**Screening crystals of space group Cm for a desired volume per atom**

The question considered here is which of 11 crystals of space group Cm reaches a volume per atom of 15.24 Å³ to within 0.70 Å³. Calculations in VASP with PBEsol address it, candidate by candidate. The mean atomic mass of each candidate is already known and is listed in the following table.

| candidate | mean atomic mass (u) |
|---|---|
| Si7Ge3SnC | 45 |
| Pb6Te3Se2S | 151 |
| Ni7PdSi8 | 46 |
| Al2AsN | 36 |
| ZnGaCuS3 | 49 |
| Mg5HgSe5S | 62 |
| MgZnCd2Te4 | 103 |
| CdGe2SnSb4 | 108 |
| Ga5SbAs2P4 | 62 |
| CdPb4SeS4 | 115 |
| GeSn4Pb7 | 166 |

As earlier results for crystals of space group Cm show, those with a higher mean atomic mass mostly have a larger volume per atom as well, and this relationship informs the order in which candidates are examined.

The search begins with MgZnCd2Te4, for which the calculation gives 32.45 Å³.

The result is above the target, which points to a crystal with a lower mean atomic mass. For Al2AsN, with a mean atomic mass of 36 u, the value obtained is 15.71 Å³.

With this result, the crystal sought has been found, the target of 15.24 Å³ having been met after two runs.